Using VASP 6.6.1 with r2SCAN, we go through 12 films that contain zinc, one at a time, to find a surface energy of 0.444 J/m² within 0.050 J/m².

From earlier calculations we already know the mean nearest-neighbour distance of each candidate:

```
candidate          crystal structure    film  mean nearest-neighbour distance (Å)
ZnSe(10-10)                   P6_3mc   6.9 Å                                2.362
ZnCd2SeS2(100)                 I-4m2   4.1 Å                                2.384
Ca2ZnN2(100)                  I4/mmm   5.3 Å                                2.011
ZnHg4Te5(11-20)                  R3m   9.1 Å                                2.726
MgZn2Se3(11-20)                 P3m1   6.1 Å                                2.422
MgZnCd3Te5(11-20)                R3m   9.0 Å                                2.727
ZnSiP2(110)                    I-42d   3.8 Å                                2.190
ZnInAgTe3(010)                    Cm   6.7 Å                                2.663
Zn2BeSeS2(11-20)                P3m1   3.7 Å                                2.157
MgZnO2(010)                   Pmc2_1  16.8 Å                                1.941
SrZn2N2(11-20)                 P-3m1   3.6 Å                                2.048
Zn2TeS(11-20)                    R3m   8.1 Å                                2.366
```

For films that contain zinc, earlier results suggest a simple guide: a larger mean nearest-neighbour distance usually comes with a lower surface energy.

First up is ZnHg4Te5(11-20). Its surface energy is 0.144 J/m².

With the result below the target, the next choice is MgZn2Se3(11-20), which has a smaller mean nearest-neighbour distance of 2.422 Å. Its result is 0.480 J/m².

This is close enough, so the search ends with this crystal after two runs.